## Among crystals that contain boron: finding a crystal with a given formation energy

The question was which of 12 crystals that contain boron had a formation energy of 0.27 eV/atom, within 0.05 eV/atom. We calculated the formation energy one candidate at a time, with rVV10 in VASP 6.6.1.

Earlier work had computed the volume per atom for all candidates. The values follow.

```
candidate  structure  volume per atom (Å³)
GaB2N3           R32                 11.06
ScB2N3         P-6m2                 10.33
GaBAs2         P-6m2                 23.80
AlBP2          P-6m2                 21.77
GaB3P2N2        Pmm2                 13.98
AlBN2           Amm2                 11.07
InBP2          P-6m2                 24.08
AlBCS           P3m1                 12.25
AlB3As2N2       Pmm2                 14.47
B4AsN3          Amm2                 11.32
LiHgB2C2       P-3m1                 10.89
AlBAs2          P3m1                 18.11
```

The choice followed earlier results for crystals that contain boron. In these, the formation energy was mostly higher where the volume per atom was larger.

The first candidate was GaB3P2N2. Its formation energy came out as -0.10 eV/atom. The result was below the target. We chose AlBAs2, whose volume per atom was larger at 18.11 Å³. It gave 0.25 eV/atom. The crystal matched the target. We stopped here.